Finding the biaxial strain in the (0001) plane that gives VSbSe4 (P-6m2) a chosen mean nearest-neighbour distance

For VSbSe4 (P-6m2), the mean nearest-neighbour distance should reach 2.6586 Å, within 0.0020 Å. The task is to find the biaxial strain in the (0001) plane at which this happens. Each run is a PBE+D3(BJ) calculation in VASP 6.6.1. Results can be computed for -2, -1, 0, +1 and +2 %, but not for any other setting.

I started at 0 %. This gives 2.6536 Å. So far the result is too low. Since stretching a crystal usually moves its atoms apart, the next setting should be +1 %. The run with +1 % gives 2.6616 Å. The target of 2.6586 Å cannot be met with the available settings. It lies between the results of the neighbours 0 % and +1 %. Both results are outside the tolerance. The nearest is +1 %, at 2.6616 Å. The target would be reached at about +0.6 % on a straight line between them.